We look for the pressure that brings the volume per atom of MgGeO3 (I4/mcm) to 9.888 Å³ within 0.020 Å³, calculating with SevenNet-l3i5 in SevenNet 0.13.0. We can perform runs at 0, 2.5, 5, 7.5 and 10 GPa, but at no other settings.

At 5 GPa, the starting point, the calculation gives 9.649 Å³. So far the result is too low. It is known that pressure lowers the volume per atom. The search therefore continues with 2.5 GPa, and the calculation returns 9.771 Å³. A linear estimate from the last two points puts the target near 0.1 GPa, so the run is made at 0 GPa, the closest setting available, and gives 9.901 Å³. The result lies close enough to the target of 9.888 Å³, and the search stops after three runs.